This memo describes a search for the pressure at which Na (bcc) has a shortest interatomic distance of 3.310 Å, within 0.030 Å. Each run is a calculation with PBEsol in the unnamed code. Only the settings -1, 0, 3, 4.5, 7, 15, 22.5, 30, 50, 75 and 100 GPa can be used for the calculations.

At 0 GPa, the first calculation gives 3.612 Å. The value so far is too high. Since pressure usually brings the atoms closer together, the next run moves to 7 GPa, which gives 3.147 Å.

A linear estimate from the last two runs puts the target at about 4.5 GPa. We run the nearest available setting, 4.5 GPa, and get 3.250 Å. From the last two runs, a linear estimate places the target near 3.0 GPa. The run at 3 GPa, the nearest available setting, gives 3.330 Å. At 3 GPa, the result is 3.330 Å, which meets the target. The search took four runs.